Screening crystals of four elements for a target volume per atom

To find which of 9 crystals of four elements reaches a volume per atom of 14.8 Å³ within 0.4 Å³, candidates are calculated in turn with PBE+U in VASP 6.6.1.

Each candidate's mean atomic mass, which is already available, is given in the table below.

```
candidate    structure  mean atomic mass (u)
FePtSn2O6         Cmmm                    58
Sr5Co2RuO10     I4/mmm                    45
Ba5V2BiO10          Cm                    64
LiGa3Ni2O8          Cm                    33
Eu2Tb3Si3B    P6_3/mcm                    97
EuNb3W3Sn5        R-3m                   131
Mn4ZnNi3O12        R-3                    33
Eu2TmGa9Pt2       Immm                   106
Sr2MnIn2O6      I4/mmm                    51
```

In earlier results for crystals of four elements, candidates with a higher mean atomic mass have mostly had a larger volume per atom. This is used here to narrow the choice.

The search starts with Sr5Co2RuO10. Its calculated volume per atom is 14.0 Å³. As the result falls short of the target, we turn to a crystal with a higher mean atomic mass, namely Sr2MnIn2O6 (51 u), which yields 14.7 Å³. The result falls within the tolerance, so this crystal is the one sought, found after two runs.